Our aim is a Fermi velocity of 4.95 ×10⁵ m/s for PtRu (P4/mmm), within 0.01 ×10⁵ m/s, by choosing the biaxial strain in the (001) plane. We find the right setting through r2SCAN calculations done with VASP. Only the following settings can be computed: -1.6, -0.8, 0, +0.8 and +1.6 %.

We begin at +1.6 %, which gives 4.76 ×10⁵ m/s. Since the first run sat at an extreme setting and gave too low a value, only one direction is left to search. The next run used 0 %. It gave 4.88 ×10⁵ m/s. If we draw a straight line through the last two results, it meets the target near -0.93 %. We therefore run at -0.8 %, the closest available setting, and obtain 4.95 ×10⁵ m/s. This value is close enough to the target, so the search is finished.